Which of the crystals that contain palladium reaches the wanted volume per atom

Task: among 14 crystals that contain palladium, find one whose volume per atom is 17.7 Å³, within 0.5 Å³. The volume per atom comes from PBE+U calculations in VASP, done one at a time.

The mean atomic mass of every candidate is known beforehand:

| candidate | structure | mean atomic mass (u) |
|---|---|---|
| Gd6Hg4PdRh12 | Im-3m | 134 |
| Na2Fe3PdO6 | R-3m | 35 |
| Gd2Pd2Bi | P4/mbm | 147 |
| La4Eu3Pd3 | P6_3mc | 133 |
| Mn2PdO4 | Pbam | 40 |
| Gd2Pd7Si3 | P6/mmm | 95 |
| Gd2Tm3Pd2Rh4 | Pbam | 131 |
| SrFePdF6 | P-31c | 40 |
| Gd2In16Pd4Pt3 | Cmmm | 127 |
| EuSc2PdSi3 | Pnma | 62 |
| Gd3Pd4Si4 | Immm | 92 |
| MnPd2O4 | I4_1/amd | 47 |
| Rb2MnPd3O6 | R-3m | 53 |
| EuGd2Pd9As6 | C2/m | 104 |

The search relies on a trend seen in earlier results for crystals that contain palladium. Those with a higher mean atomic mass mostly have a larger volume per atom.

The first calculation, for Gd2In16Pd4Pt3, gives 22.6 Å³.

That is too high, so the next candidate has a lower mean atomic mass: Gd3Pd4Si4, with 92 u. It gives 18.4 Å³.

Since the value is too high, EuSc2PdSi3 is chosen next for its lower mean atomic mass, 62 u. It gives 19.3 Å³.

This is against the rule of thumb: EuSc2PdSi3 lies further from the target. Other factors besides the mean atomic mass matter. The search continues. Since the value is too high, MnPd2O4 is chosen next for its lower mean atomic mass, 47 u. It gives 12.5 Å³.

By a linear estimate from the last two results, the target lies near a mean atomic mass of 58 u. The closest candidate left is Rb2MnPd3O6 (53 u). It gives 17.5 Å³.

That settles it: this is the crystal that was looked for.